Task: find the biaxial strain in the (0001) plane at which the mean nearest-neighbour distance of In6PN5 (P3m1) reaches 2.196 Å, within 0.001 Å. Calculations with PET-OMAD-S in UPET. Runs are available only at -1.6, -0.8, 0, +0.8 and +1.6 %.

Start at 0 %. Result: 2.189 Å. Because stretching a crystal usually moves its atoms apart, a value that is too low calls for a step toward +1.6 %. Run at +1.6 %: 2.196 Å. This is within the tolerance around the target of 2.196 Å, so the search ends here after two runs.